The question here is which pressure gives Zn2Cd3HgTe6 (P3m1) a mean nearest-neighbour distance of 2.71 Å, within 0.01 Å, and we settled it with PBE calculations in GPAW 26.7.0. The available runs are restricted to 0, 1.5, 3, 4.5 and 6 GPa, and intermediate settings were not computed.

We started at 0 GPa, which gives 2.77 Å.

The value so far is too high, and since pressure usually brings the atoms closer together, the next run moved to 3 GPa, which gave 2.71 Å. This is within the tolerance, which ends the search after two runs.